The search covers 12 crystals that contain tin, with the goal of a density of 6.745 g/cm³ to within 0.200 g/cm³. Candidates are calculated one by one with PBEsol as implemented in SIESTA. For all candidates, the mean atomic mass is available in advance, as shown below.

```
candidate          mean atomic mass (u)
InHgSnO4 (Pmc2_1)                 71.16
HfSnO4 (Pmn2_1)                   60.20
SnP (zinc blende)                 74.84
ZrHf2SnO8 (Pm)                    57.91
AgAuPdSn2 (P3m1)                 129.74
Ti3Sn (Pm-3n)                     65.58
Ag2SnPbO4 (P-6m2)                 75.71
TiSnO4 (Pmn2_1)                   38.43
SnPbO3 (Amm2)                     74.78
TaSnPbC (P3m1)                   129.72
CdSn2O5 (Cmcm)                    53.73
Nb3Sn (Pm-3n)                     99.36
```

Earlier results for crystals that contain tin show that those with a higher mean atomic mass mostly have a higher density. This guides the choice of candidates. The search begins with InHgSnO4, and the calculation gives 8.530 g/cm³. This is too high, so the next candidate should have a lower mean atomic mass: TiSnO4, with 38.43 u. It gives 5.573 g/cm³. A linear estimate from the last two results suggests a mean atomic mass of roughly 51.40 u. The closest remaining candidate is CdSn2O5 (53.73 u), which yields 6.152 g/cm³. A straight line through the last two results places the target at a mean atomic mass of about 69.40 u. Of the remaining candidates, Ti3Sn comes nearest, with 65.58 u, and it gives 6.211 g/cm³. The interval from 65.58 u to 71.16 u is where, according to the results and the guiding rule, the mean atomic mass of the wanted crystal should lie. None of the candidates not yet computed falls inside it, and the search therefore ended without a result. Its closest approach was Ti3Sn, at 6.211 g/cm³.